We search 12 crystals that contain selenium for one whose density equals 5.53 g/cm³ within 0.10 g/cm³. Each candidate requires a calculation with vdW-DF-cx, carried out in VASP 6.6.1.

The following table gives the known mean atomic mass of every candidate.

| candidate | structure | mean atomic mass (u) |
|---|---|---|
| RhSe2 | rutile | 86.95 |
| GaInSe2 | P6_3mc | 85.62 |
| NbAg3Se4 | P-43m | 91.55 |
| Mo2SeS3 | P3m1 | 61.18 |
| CdSe | zinc blende | 95.69 |
| HgSe | zinc blende | 139.78 |
| GeSb2Se4 | R3m | 90.29 |
| TaWSe4 | P-6m2 | 113.45 |
| SiSe2 | CdI2 type | 62.01 |
| GaInSe2 | P4/mmm | 85.62 |
| Ga4TeSe2S | P3m1 | 74.56 |
| Zn2SeS | R-3m | 60.45 |

Among crystals that contain selenium, a higher mean atomic mass has mostly been found together with a higher density in earlier results. The search makes use of this. Starting with NbAg3Se4, the density is found to be 5.41 g/cm³. The value is below the target, which points to a higher mean atomic mass. Accordingly, TaWSe4 (mean atomic mass 113.45 u) is calculated and gives 9.05 g/cm³. The value is above the target, which points to a lower mean atomic mass. Accordingly, CdSe (mean atomic mass 95.69 u) is calculated and gives 5.56 g/cm³. This agrees with the target of 5.53 g/cm³ within the tolerance, which identifies the crystal sought after three runs.